Selection among tin-doped crystals that contain sulfur by substitution energy

Calculations with r2SCAN in the unnamed code, performed for one candidate at a time, were used to find which of 13 tin-doped crystals that contain sulfur has a substitution energy of 5.00 eV, within 0.20 eV. Values of the change in volume per atom from earlier calculations are available for all candidates and are collected in the table below.

| candidate | crystal structure | defect | change in volume (%) |
|---|---|---|---|
| Ag2GeS3 | Cmc2_1 | Sn-doped, cell of 36 atoms | 1.520 |
| InAg2BiS4 | Pmn2_1 | Sn-doped, cell of 32 atoms | 0.592 |
| ZnS | zinc blende | Sn-doped, cell of 32 atoms | 3.638 |
| V5S4 | I4/m | Sn-doped, cell of 27 atoms | 4.250 |
| Pb2SeS | P4/mmm | Sn-doped, cell of 32 atoms | 0.213 |
| AlAgS2 | P3m1 | Sn-doped, cell of 36 atoms | 2.449 |
| TiS | NiAs type | Sn-doped, cell of 36 atoms | 3.765 |
| SrAlGaS4 | P4/nbm | Sn-doped, cell of 28 atoms | 1.577 |
| Na3SbSeS3 | R3m | Sn-doped, cell of 32 atoms | -0.981 |
| Ga2Ag2TeS3 | C2 | Sn-doped, cell of 32 atoms | 2.384 |
| CuAsS | Pnma | Sn-doped, cell of 48 atoms | 0.885 |
| CdS | wurtzite | Sn-doped, cell of 48 atoms | 1.225 |
| SiS2 | I-42d | Sn-doped, cell of 48 atoms | 1.759 |

The choice of the next candidate was based on earlier results for tin-doped crystals that contain sulfur, in which a larger change in volume per atom mostly accompanies a higher substitution energy. For Sn-doped InAg2BiS4, the first candidate, the calculated substitution energy is 1.35 eV. With the value below the target, we turned to Sn-doped ZnS, whose change in volume per atom is larger at 3.638 %, giving 2.63 eV. Next, Sn-doped V5S4 was chosen for its larger change in volume per atom of 4.250 %, since the previous value was too low. It yields 5.19 eV. No other candidates were needed, because this crystal meets the target of 5.00 eV within the tolerance.